### Finding the share of Mg replaced by Be that gives MgGeP2 (I-42d) a target lattice parameter b

The question here is at which share of Mg replaced by Be the lattice parameter b of MgGeP2 (I-42d) reaches 8.0223 Å, within 0.0500 Å, and we answer it with HSE06 calculations in VASP 6.6.1. The calculations can only be carried out at 0, 25, 50, 75 and 100 %, so the answer has to come from among these settings.

Starting from 25 %, the result is 7.8939 Å. The value is too low, and one run cannot show which direction helps, so we add a run at 75 %, giving 7.4837 Å. Drawing a straight line through the last two results puts the target near 9 %, so we run at 0 %, the closest setting available, and get 8.1381 Å. We have to stop here without a match. The settings 0 % and 25 % sit next to each other, and their results bracket the target of 8.0223 Å, but both miss it by more than the tolerance allows. The better one is 0 %, at 8.1381 Å, and a straight line between them crosses the target near 12 %.